I want to find which of the 13 crystals that contain silicon reaches a Debye temperature of 430.8 K, within 10.0 K. To answer this I calculate one candidate at a time with CHGNet 0.3.0 in the chgnet package. The mean atomic mass is already known for every candidate and is listed below.

```
candidate,mean atomic mass (u)
ZnSiN2 (P3m1),30.37
HfWSi2O8 (Pm),45.54
SiGe3C4 (P-43m),36.75
GeSiC2 (P-4m2),31.18
Er2Si2O7 (C2/m),45.70
MoSi2 (I4/mmm),50.71
WSi2 (P6_222),80.00
ZrWSi2O8 (Pm),38.27
SiO2 (P3_221),20.03
Lu2Si2O7 (C2/m),47.10
Si5Ge3 (Amm2),44.79
SiO2 (P3_121),20.03
SiO2 (P4_2/mnm),20.03
```

Earlier results for crystals that contain silicon show that those with a higher mean atomic mass mostly have a lower Debye temperature. This relation guides the choice among the candidates.

I began with GeSiC2. Its Debye temperature comes out as 484.7 K. Above the target, so next comes ZrWSi2O8, whose mean atomic mass is higher at 38.27 u. It gives 539.0 K. This is against the rule of thumb: ZrWSi2O8 lies further from the target than before. Other factors besides mean atomic mass play a part, so I keep searching. Since the result is above the target, I picked a crystal with a higher mean atomic mass: Lu2Si2O7, at 47.10 u. It gives 437.0 K. That is within tolerance of the target, so this is the crystal the search was for.